Strain along [1-100] under uniaxial stress as a handle on the mean nearest-neighbour distance of AlN (wurtzite)

At which strain along [1-100] under uniaxial stress does the mean nearest-neighbour distance of AlN (wurtzite) reach 1.8975 Å, to within 0.0007 Å? We answer this with PBEsol calculations in SIESTA. We can run the calculations at -1.2, 0, +1.2 and +2.4 %, and at no other settings.

The search begins with a run at 0 %, which gives 1.8953 Å. Because stretching a crystal usually moves its atoms apart, a value that is too low calls for +1.2 % next. This run gives 1.8988 Å. The search stops without a setting that hits 1.8975 Å within the tolerance. The results for the neighbouring settings 0 % and +1.2 % bracket the target, and +1.2 % is the closer of the two, at 1.8988 Å. A linear estimate places the target at roughly +0.8 %.